The aim is to find the biaxial strain in the (0001) plane at which the mean nearest-neighbour distance of TiTa2Nb3N6 (P3m1) reaches 2.226 Å, to within 0.002 Å. The mean nearest-neighbour distance is calculated with r2SCAN in VASP 6.6.1. Calculations are available only at the following settings: -1.6, -0.8, 0, +0.8 and +1.6 %.

The first run, at 0 %, gives 2.210 Å. As the result to date is too low, and because stretching a crystal usually moves its atoms apart, the search moves to +0.8 %. This gives 2.218 Å. Drawing a straight line through the last two results gives about +1.60 % for the target. The run is made at +1.6 %, the nearest available setting, and yields 2.226 Å. As this falls within the tolerance, the search is complete.